## Finding the pressure that gives WMoSe4 (P-3m1) a chosen lattice parameter a

Using LDA in SIESTA, we look for the pressure that brings the lattice parameter a of WMoSe4 (P-3m1) to 3.2663 Å, within 0.0030 Å. The runs can only be made at the following settings: 0, 1.5, 3 and 6 GPa.

The search begins with a run at 1.5 GPa, which gives 3.2530 Å.
At this point the value is too low. It is known that pressure usually shortens the lattice parameters, so the search moves to 0 GPa. The result there is 3.2680 Å.
This meets the tolerance, and the search finishes.